Calculations with PBE in ABINIT search 9 crystals that contain copper for a density of states near the Fermi level of 1.18 states/eV per atom, within 0.04 states/eV per atom. One candidate is calculated at a time. The crystal structures had been relaxed with PBEsol before these calculations. For all candidates, the mean atomic mass is known in advance. The values are as follows.

```
candidate          structure  mean atomic mass (u)
TiAl2Cu               P4/mmm                 41.34
Hf2Cu                 I4/mmm                140.18
Ca2CuCl2O2            I4/mmm                 35.23
Al2NiCu               P4/mmm                 44.05
CoCu               CsCl type                 61.24
CuRh               CsCl type                 83.23
SrCuH3      cubic perovskite                 30.84
AlCu               CsCl type                 45.26
CuRu               CsCl type                 82.31
```

The search was guided by earlier results for crystals that contain copper. In these, the density of states near the Fermi level is mostly higher where the mean atomic mass is higher. The search starts with TiAl2Cu. The result is 0.46 states/eV per atom. The value is too low. The search moves to a higher mean atomic mass. CuRh, with 83.23 u, gives 1.27 states/eV per atom. A straight line through the last two results puts the target at a mean atomic mass of about 78.58 u. Of the remaining candidates, CuRu comes nearest, with 82.31 u. It gives 1.19 states/eV per atom. The crystal meets the condition. The search took three runs.